### Finding the biaxial strain in the (001) plane at which Pb6SeS5 (C2/m) attains a target density

To find the biaxial strain in the (001) plane that gives Pb6SeS5 (C2/m) a density of 7.693 g/cm³ within 0.020 g/cm³, I ran a series of r2SCAN calculations with VASP. I could run the calculations only at the following settings: -1.5, 0, +1.5 and +3 %.

The first run, at 0 %, gave 7.561 g/cm³.

It is known that stretching a crystal usually lowers its density. Because the current value was too low, this pointed to -1.5 % as the next setting, and the run there gave 7.692 g/cm³. This falls within the tolerance, and the search was complete.